### Matching a target band gap within crystals that contain fluorine

Problem: which of 13 crystals that contain fluorine has a band gap of 4.35 eV, within 0.30 eV? The band gap is calculated with HSE06@PBE in GPAW, one candidate at a time. All structures come from an earlier relaxation with PBEsol, a different method. The table gives the known mean atomic mass of the candidates:

```
candidate      structure  mean atomic mass (u)
RbReN2F2            C2/c                    56
MgCdF4              Cmmm                    35
NaLi7F8            Fm-3m                    14
Cd3Br3ClF2          Fmm2                    72
SrClF             P4/nmm                    47
MgF2              rutile                    21
Sr3MgHF7            Amm2                    35
SrCdAsF           P4/nmm                    73
Na2ClF            P4/mmm                    25
HfNF        half-Heusler                    70
Al2GaF9            P-3m1                    25
RbNaMgF4          P4/mmm                    30
CdPtF6               R-3                    53
```

For crystals that contain fluorine, earlier results suggest that a higher mean atomic mass mostly comes with a smaller band gap. The candidates are picked with this in mind.

First comes RbReN2F2. Its band gap is 2.10 eV. That is too low, so a crystal with a lower mean atomic mass comes next: MgCdF4, with a mean atomic mass of 35 u. It gives 6.29 eV. Next comes SrClF, whose mean atomic mass of 47 u is nearest to 45 u, where a straight line through the last two results reaches the target. It gives 7.34 eV. The result for SrClF moved away from the target, against the rule of thumb, so mean atomic mass is not all that counts. The search continues. Since the value is too high, the search moves to a higher mean atomic mass. The choice is CdPtF6 (53 u), which gives 4.36 eV. The calculation for CdPtF6 gives 4.36 eV, which meets the target. In total, four runs were made.